The band gap of CdTe (wurtzite) depends on the thickness of a film with (10-10) faces, and the task is to find the setting at which it equals 1.24 eV within 0.03 eV. All calculations use revPBE in PySCF. The geometries were taken from an earlier relaxation with PBE. For this question, the available settings are 4, 8.1, 12.1 and 16.2 Å. Runs at any setting in between cannot be made.

The initial run is made at 4 Å and gives 1.92 eV. With the first run at an extreme setting and its value too high, all remaining choices lay on one side. Of these, 8.1 Å was taken next. Its result was 1.55 eV. The last step went in the right direction but not far enough, so the next run is made further on, at 12.1 Å. It gives 1.36 eV. The direction of the last step was right, but its size was not sufficient. At 16.2 Å, further along, the calculation gives 1.22 eV. This result lies close enough to the target, so no further runs are needed.